We searched for the strain along [001] under uniaxial stress that brought the mean nearest-neighbour distance of Ba2GeO4 (I4/mmm) to 2.1747 Å, within 0.0020 Å, using rigid-ion Morse calculations in LAMMPS 22 Jul 2025. Calculations were possible only at -1, 0, +1 and +2 %, so the search was restricted to these settings.

At 0 %, the first calculation gave 2.1525 Å. So far the value had been too low. It is established that stretching a crystal usually moves its atoms apart, so +1 % was chosen for the next run, and it gave 2.1664 Å. Drawing a straight line through the last two results gave about +1.6 % for the target. The run at +2 %, the nearest possible setting, gave 2.1761 Å. This met the requirement, and no further runs were made.